A target maximum zone-centre phonon frequency without LO shift sought across crystals that contain ruthenium

This record addresses the following question: which of 10 crystals that contain ruthenium has a maximum zone-centre phonon frequency without LO shift of 150.8 cm⁻¹, within 20.0 cm⁻¹? The maximum zone-centre phonon frequency without LO shift is calculated for one candidate at a time with SevenNet-0 in SevenNet.

For every candidate, the mean atomic mass is available in advance, as shown here.

\begin{tabular}{lrr}
\hline
candidate & structure & mean atomic mass (u) \\
\hline
TaNb4Ru5 & C2/m & 105.8 \\
SrTiRu6Si4 & P6/mmm & 71.2 \\
NbIrRu2 & Heusler & 121.8 \\
TiIr2RuO8 & Cmm2 & 55.1 \\
Ba2LaRuO6 & R-3 & 61.1 \\
SrRu2PbO6 & P4/mmm & 59.3 \\
LaTiRuSnO6 & F-43m & 50.3 \\
MnAl2Ru & P4/mmm & 52.5 \\
AlRu8W3 & R3m & 115.6 \\
RuO2 & rutile & 44.4 \\
\hline
\end{tabular}

The search draws on a tendency seen in earlier results for crystals that contain ruthenium, where those with a higher mean atomic mass mostly have a lower maximum zone-centre phonon frequency without LO shift.

1. The search starts with AlRu8W3, which gives 400.8 cm⁻¹.
2. As the result exceeds the target, the next candidate should have a higher mean atomic mass. NbIrRu2, with 121.8 u, yields 141.6 cm⁻¹.

This crystal is the one that was sought, and the search ends here.